### Finding the biaxial strain in the (001) plane that gives HfSiSn2O8 (Pmmm) a desired band gap

Here the question is at which biaxial strain in the (001) plane the band gap of HfSiSn2O8 (Pmmm) comes to 3.39 eV (within 0.03 eV). Calculations with HSE06@PBE in GPAW 26.7.0 provide the answer. Structural relaxation was carried out separately, with r2SCAN, ahead of these calculations. Runs are available at -2, -1, 0, +1 and +2 % and at no other settings.

A first run at 0 % returns 3.55 eV. Since the result is too high and one run alone does not show the direction, a second run followed at +1 %. It yields 3.38 eV. This meets the target of 3.39 eV within the tolerance, which concludes the search.